Among 13 crystals that contain zirconium, one with an effective electron mass of 0.54 mₑ, within 0.01 mₑ, is to be found. Candidates are calculated one at a time with r2SCAN+D3(BJ) in VASP. Values of band gap from earlier calculations are given for each candidate in the table below.

| candidate | band gap (eV) |
|---|---|
| ZrHf2Se3S3 (P3m1) | 0.51 |
| ZrMo2O8 (P-3m1) | 3.59 |
| ZrHfMo4O16 (C2/m) | 3.37 |
| ZrSn2SeS5 (P3m1) | 1.00 |
| ZrS2 (P6_3mc) | 1.28 |
| ZrSn3Se2S6 (C2/m) | 0.76 |
| ZrHf2SeS5 (P3m1) | 0.82 |
| ZrHfSnS6 (P3m1) | 1.26 |
| ZrSn3Se7S (Cm) | 0.52 |
| ZrPtS4 (P2/m) | 0.90 |
| Zr3Se4S2 (P-3m1) | 0.58 |
| ZrSn3S8 (C2/m) | 0.85 |
| Zr2Se3S (P-3m1) | 0.67 |

Previous results for crystals that contain zirconium indicate that a larger band gap mostly comes with a larger effective electron mass. Candidates were chosen with this in mind. A first calculation, for ZrHf2SeS5, gives 0.71 mₑ. Since the last value exceeds the target, a candidate with a smaller band gap is chosen. ZrSn3Se7S (0.52 eV) gives 0.48 mₑ. A straight line through the last two points meets the target at a band gap of about 0.60 eV. Zr3Se4S2 is taken as nearest, at 0.58 eV, and gives 0.54 mₑ. With this, a crystal matching the target of 0.54 mₑ is identified. The search ends here.